The question here is the biaxial strain in the (100) plane at which the band gap of SrZrAl6O12 (C2) comes to 3.25 eV, within 0.02 eV. It is answered by calculations with PBE in SIESTA 5.4.2. Calculations can be done at -3, -2, -1 and 0 % and at no other setting.

A first calculation at 0 % yields 3.13 eV. A value that is too low at the outermost setting leaves a single direction open. The search therefore continues with -2 % and obtains 3.36 eV. By a linear estimate from the last two runs, the target lies at about -1.0 %. The next run is at -1 %, the nearest available setting, and gives 3.24 eV. The result lies close enough to 3.25 eV, so the search stops after three runs.